Question: which of 10 crystals that contain bismuth has a formation energy of -0.2032 eV/atom, within 0.0500 eV/atom? The formation energy is calculated for one candidate at a time, with PBE+D3(BJ) in Quantum ESPRESSO 7.5.

Earlier calculations give the mean nearest-neighbour distance of each candidate:

```
candidate   structure  mean nearest-neighbour distance (Å)
BiSb3Br4O4       I4mm                                2.534
AuBiO2           P4mm                                2.308
BiSb3Te5Se        R3m                                3.020
BaBiS2F        P4/nmm                                2.635
BiSbS3             Cm                                2.581
Bi2TeSe2         R-3m                                2.947
Mg3Bi2          P-3m1                                2.945
Bi4TeSe5         C2/m                                2.920
LiBiCl4          C2/m                                2.630
Bi2Se3           R-3m                                2.904
```

Guide for the choice: in earlier results for crystals that contain bismuth, mean nearest-neighbour distance and formation energy mostly rise together. Run 1 is AuBiO2. Result: -0.3485 eV/atom. To bring the value up, BiSb3Br4O4 is chosen (mean nearest-neighbour distance 2.534 Å, larger). Result: -1.1830 eV/atom. The rule of thumb fails for BiSb3Br4O4: its result lies further off. The mean nearest-neighbour distance is only a rough guide. To bring the value up, Bi4TeSe5 is chosen (mean nearest-neighbour distance 2.920 Å, larger). Result: -0.3474 eV/atom. A straight line through the last two results puts the target at a mean nearest-neighbour distance of about 2.987 Å. Nearest among those left is BiSb3Te5Se (3.020 Å), which gives -0.1781 eV/atom. Match found. The search ends with this crystal.